## Finding the strain along [0001] under uniaxial stress that gives AlGaO3 (R3c) a chosen volume per atom

For AlGaO3 (R3c), we search for the strain along [0001] under uniaxial stress that brings the volume per atom to 9.225 Å³, allowing a deviation of 0.008 Å³. All runs use PBEsol in GPAW. Only the following settings are available for runs: -3, -2, -1 and 0 %.

At 0 %, the starting point, the result is 9.279 Å³.

Here stretching a crystal usually gives it more volume. With the value so far too high, that places the next run at -1 %, and the result there is 9.227 Å³. This result is close enough to the target of 9.225 Å³, and we stop here after two runs.